Question: at which biaxial strain in the (001) plane does Nb3CN2 (Pmmn) reach a density of 8.10 g/cm³, to within 0.02 g/cm³? The answer comes from PBE calculations run in VASP. The available runs cover -3, -2, -1 and 0 %, and nothing in between or beyond.

We start at 0 %, which gives 8.04 g/cm³. The value so far is too low. Since stretching a crystal usually lowers its density, the next setting to try is -1 %, which gives 8.13 g/cm³. The results for -1 % and 0 % bracket the target of 8.10 g/cm³, and there is no setting between them. Neither is within the tolerance, so the search stops without a match. The nearest result is 8.13 g/cm³, from -1 %. Connecting the two results by a straight line, the target is met at about -0.7 %.